## Screening crystals of space group P4/mmm that contain silver for a target bulk modulus

A bulk modulus of 116.64 GPa, with a tolerance of 5.00 GPa, is to be found among 9 crystals of space group P4/mmm that contain silver. Each candidate is calculated separately with PET-OMAD-S in UPET 0.3.1.

Earlier calculations provide mean nearest-neighbour distance for all candidates, as summarised below.

| candidate | mean nearest-neighbour distance (Å) |
|---|---|
| Zn2CuAg | 2.57 |
| AlCuAg2 | 2.75 |
| GaAgTeSe | 2.80 |
| Cs2YAgI6 | 3.13 |
| Cs2InAgI6 | 3.12 |
| Ta2Al5Ag | 2.74 |
| AlCuAgPt | 2.64 |
| Cs2AgBiI6 | 3.18 |
| CuAg | 2.68 |

The choice was guided by a trend seen in earlier results for crystals of space group P4/mmm that contain silver: a larger mean nearest-neighbour distance mostly comes with a lower bulk modulus. The first candidate is CuAg, for which a bulk modulus of 130.93 GPa is obtained. The value is too high. A candidate with a larger mean nearest-neighbour distance, Ta2Al5Ag at 2.74 Å, was calculated next and yields 134.33 GPa. For Ta2Al5Ag, the result went the wrong way despite its mean nearest-neighbour distance. Other factors besides mean nearest-neighbour distance clearly play a part, so further candidates are calculated. As the result is above the target, GaAgTeSe was chosen next for its larger mean nearest-neighbour distance (2.80 Å). This gives 70.79 GPa. Taking the last two results as a straight line, the target corresponds to a mean nearest-neighbour distance of roughly 2.76 Å. AlCuAg2 (2.75 Å) is the nearest remaining candidate, and 119.29 GPa is obtained for it. This is therefore the crystal that was being looked for, with the target of 116.64 GPa met within tolerance.